The task: find one of 11 crystals that contain aluminium whose Young's modulus is 311.64 GPa, within 8.00 GPa. We calculate candidates one by one with PBE in SIESTA 5.4.2. For each candidate, earlier calculations provide the formation energy. We list these values below.

```
candidate    structure  formation energy (eV/atom)
TiAlRu2        Heusler                       -0.77
Ba2NbAlO6        Fm-3m                       -3.03
AlRh         CsCl type                       -1.08
Al3AsP2           P3m1                       -0.60
AlCo         CsCl type                       -0.57
Al2SbAs            R3m                       -0.31
Al4PN3           P-43m                       -1.04
AlIn2AsP2         P3m1                       -0.33
Sc2Al2InN5        R-3m                       -1.26
AlIn              R-3m                        0.19
Al3Cu       Cu3Au type                       -0.04
```

We draw on earlier results for crystals that contain aluminium. In these, a higher formation energy mostly means a lower Young's modulus. That steers the choice.

1. The first candidate is Al3Cu. Its Young's modulus comes out as 99.95 GPa.
2. Too low. AlRh has a lower formation energy, -1.08 eV/atom. Its result is 241.90 GPa.
3. We draw a straight line through the last two points. It predicts the target near a formation energy of -1.59 eV/atom. The closest remaining candidate is Sc2Al2InN5 (-1.26 eV/atom). Its result is 311.92 GPa.

Sc2Al2InN5 gives 311.92 GPa, which meets the target of 311.64 GPa. We stop after three runs.